The task is to find, among 11 crystals that contain zirconium, a crystal with a maximum zone-centre phonon frequency without LO shift of 507.29 cm⁻¹, within 20.00 cm⁻¹. Candidates are calculated one after another with PET-OMat-S in UPET. Earlier calculations give the bulk modulus for each candidate, as shown below.

| candidate | bulk modulus (GPa) |
|---|---|
| ZrPdGe (half-Heusler) | 124.61 |
| ZrTaSiC (R3m) | 166.43 |
| ZrHfTiN3 (I4mm) | 248.55 |
| ZrNbSi2 (Pmc2_1) | 159.35 |
| ZrTa4N5 (P-6m2) | 308.20 |
| ZrHfAl4C5 (R3m) | 183.95 |
| Zr3CN2 (Immm) | 232.93 |
| CaZrNi4Ge4 (C2/m) | 121.30 |
| Zr4Nb2C3N3 (P-3m1) | 246.24 |
| Zr3HfN4 (P-6m2) | 234.26 |
| ZrWB4 (P-6m2) | 253.02 |

The choice is guided by earlier results for crystals that contain zirconium, which show that those with a higher bulk modulus mostly have a higher maximum zone-centre phonon frequency without LO shift. The first candidate is ZrHfAl4C5, and its maximum zone-centre phonon frequency without LO shift comes out as 777.27 cm⁻¹. The result exceeds the target. The next candidate therefore has a lower bulk modulus: CaZrNi4Ge4 (121.30 GPa), which gives 283.05 cm⁻¹. A straight line through the last two results puts the target at a bulk modulus of about 149.73 GPa. Of the remaining candidates, ZrNbSi2 comes nearest (159.35 GPa), and it gives 417.30 cm⁻¹. From the last two results, a linear estimate places the target near a bulk modulus of 184.86 GPa. ZrTaSiC, with 166.43 GPa, is the nearest candidate left and gives 619.07 cm⁻¹. The search is therefore concluded without a crystal that meets the target of 507.29 cm⁻¹. On the evidence collected and by the search rule, the bulk modulus of the wanted crystal should lie between 159.35 GPa and 166.43 GPa. No candidate that has not yet been computed lies in this range. Of the crystals examined, ZrNbSi2 came closest, with 417.30 cm⁻¹.